## Which of the crystals of space group Pm has the wanted formation energy

Calculations with PBEsol in VASP are used, one candidate at a time, to find which of 13 crystals of space group Pm reaches a formation energy of -0.65 eV/atom, allowing 0.05 eV/atom.

The table below lists the mean nearest-neighbour distance for each candidate, taken from earlier calculations.

| candidate | mean nearest-neighbour distance (Å) |
|---|---|
| AlGaIn2As4 | 2.498 |
| Li2SeC2SN2 | 1.499 |
| NiPd4PtSi3 | 2.414 |
| NiPdIr2Ge4 | 2.428 |
| Ga3In2B3N8 | 1.722 |
| Mg2In2HgPb | 3.069 |
| Cd2SeSO6 | 1.760 |
| CuAg5Sn2 | 2.849 |
| YAl6GaN8 | 1.911 |
| Co6PdIr3 | 2.501 |
| CuAg5Sb2 | 2.848 |
| TaSbO5 | 1.924 |
| Hf2TiNiSi8 | 2.439 |

The choice is guided by earlier results for crystals of space group Pm, in which the mean nearest-neighbour distance and the formation energy mostly rise together. Starting with Co6PdIr3, the calculation gives 0.10 eV/atom. To bring the result down, a crystal with a smaller mean nearest-neighbour distance is needed, and TaSbO5, with a mean nearest-neighbour distance of 1.924 Å, gives -2.11 eV/atom. The last two results, taken on a straight line, point to a mean nearest-neighbour distance of about 2.305 Å, so NiPd4PtSi3 is chosen, whose mean nearest-neighbour distance of 2.414 Å is closest among those left. It gives -0.67 eV/atom. With this the result falls inside the tolerance, which identifies the crystal that was looked for.